Finding a crystal with a set formation energy among crystals that contain calcium

The goal is a formation energy of -1.921 eV/atom, to within 0.100 eV/atom, among 10 crystals that contain calcium. Candidates are calculated one after another with PBE in CP2K 2026.2.

Already available for every candidate is its mean atomic mass:

```
candidate           mean atomic mass (u)
CaZrGa2Si2 (Imm2)                   54.5
CaTiN2 (P-6m2)                      29.0
SrCaZr2O6 (P4/mmm)                  40.6
CaSc2TiO6 (R3)                      27.4
CaOsTeO2 (P4/mmm)                   78.0
CaCdF4 (P4/mmm)                     38.1
CaHfCu7Hg3 (Pm)                    105.4
CaHfPd4P4 (C2/m)                    76.8
CaZrAu2Sn2 (R3m)                   127.1
BaCaTi2O6 (R3m)                     36.9
```

The mean atomic mass serves as a guide here, since earlier results for crystals that contain calcium show that a higher mean atomic mass mostly comes with a higher formation energy. CaSc2TiO6 comes first and gives -3.299 eV/atom. The result is below the target. We move to a higher mean atomic mass and take CaZrGa2Si2 (54.5 u), which gives -0.383 eV/atom. Linear estimate: mean atomic mass ≈ 40.2 u. Closest remaining candidate: SrCaZr2O6, at 40.6 u. Result: -3.198 eV/atom. The search stops here. To reach the target of -1.921 eV/atom, the crystal should have a mean atomic mass between 40.6 u and 54.5 u. No untried candidate lies in this window. The nearest value came from SrCaZr2O6: -3.198 eV/atom.